### Finding the pressure that gives YScAlN3 (C2/m) a chosen mean nearest-neighbour distance

Suppose we want the mean nearest-neighbour distance of YScAlN3 (C2/m) to be 2.088 Å, within 0.001 Å. At which pressure does this happen? We find out through calculations with PET-OMAD-S, run in UPET 0.3.1. Only 0, 1.5, 3 and 6 GPa are available as settings for the runs, and any answer must be chosen from among them.

At 0 GPa, the starting point of the search, the result is 2.098 Å. Since the result so far is too high and since pressure usually brings the atoms closer together, the sensible next step is 1.5 GPa. Running it gives 2.096 Å. Using a straight line through the last two points, we estimate that the target lies at about 7.5 GPa. The run at 6 GPa, the nearest available setting, yields 2.089 Å. That result is close enough to the target, 2.088 Å, and the search ends after three runs.

All the runs from this walk-through are gathered in the next table, listed from first to last.

```
pressure (GPa)  mean nearest-neighbour distance (Å)
0                                             2.098
1.5                                           2.096
6                                             2.089
```